Among 14 point defects in crystals that contain scandium, I wanted to find one with a substitution energy of 0.5 eV, allowing 0.1 eV. Rather than calculating all of them, I computed the substitution energy with r2SCAN in the unnamed plane-wave code for one candidate after another.

For each candidate I already have the distance to the site's neighbours from previous calculations, which the following table lists.

```
candidate   crystal structure                             defect  mean distance to neighbours (Å)
Sc6In2CN                Fm-3m         Ga-doped, cell of 40 atoms                            3.142
ScBiSb2Se6                  –  Mn-doped, sheet, cell of 40 atoms                            2.676
ScAgSn                  P-62m         In-doped, cell of 27 atoms                            2.877
Sc7P3                  P6_3mc          W-doped, cell of 40 atoms                            2.620
YSc5In2N8                 R3m          S-doped, cell of 48 atoms                            2.514
Sc3GeN2              P6_3/mmc         As-doped, cell of 36 atoms                            2.507
ScAl2             cubic Laves         Hf-doped, cell of 24 atoms                            3.144
ScAl2In3N6               P31m         Sn-doped, cell of 36 atoms                            2.075
Sc2BiP               P6_3/mmc         As-doped, cell of 32 atoms                            2.829
ScOs2                P6_3/mmc         Ti-doped, cell of 36 atoms                            3.053
Sc2O3                    R-3c         As-doped, cell of 40 atoms                            2.484
Sc2S3                    Fddd         Br-doped, cell of 40 atoms                            2.806
Sc3InN                  Pm-3m         Zn-doped, cell of 35 atoms                            3.108
BaScCuSe3                Cmcm          I-doped, cell of 36 atoms                            2.873
```

Among point defects in crystals that contain scandium, a larger distance to the site's neighbours has mostly gone together with a lower substitution energy in earlier results, and I let this guide my choice.

A first calculation, for In-doped ScAgSn, gives 0.2 eV.

Since the value falls short of the target, the next candidate should have a smaller distance to the site's neighbours. I chose As-doped Sc2BiP (2.829 Å) and obtained -1.2 eV.

With As-doped Sc2BiP the value went the wrong way, against the expected tendency. Clearly the distance to the site's neighbours does not settle the matter alone, and the search goes on. Since the value falls short of the target, the next candidate should have a smaller distance to the site's neighbours. I chose W-doped Sc7P3 (2.620 Å) and obtained 1.0 eV.

From the last two results, a linear estimate gives a distance to the site's neighbours of about 2.667 Å for the target. The candidate left with the closest distance to the site's neighbours is Mn-doped ScBiSb2Se6 (2.676 Å), and it gives 3.3 eV.

The result for Mn-doped ScBiSb2Se6 moved away from the target, contrary to the rule of thumb, so the distance to the site's neighbours is evidently not all that matters. I continue the search nonetheless. As the value is too high, I went on to Br-doped Sc2S3, whose distance to the site's neighbours of 2.806 Å is larger. The calculation gives 0.4 eV.

The search is over: this is the crystal that meets the target of 0.5 eV.